Sought: the strain along [110] under uniaxial stress that gives InAs (zinc blende) a mean nearest-neighbour distance of 2.641 Å, within 0.001 Å. All runs were made with WC in SIESTA 5.4.2. No settings other than -2.25, -1.5, -0.75 and 0 % were considered in the calculations.

First, a run at −1.5 % is performed, giving 2.645 Å.

The next run used −2.25 %, which gave 2.641 Å. This setting was chosen on the side indicated by physics, since stretching a crystal usually moves its atoms apart and the preceding value was too high. This value lies within the tolerance, so the search was concluded after two runs.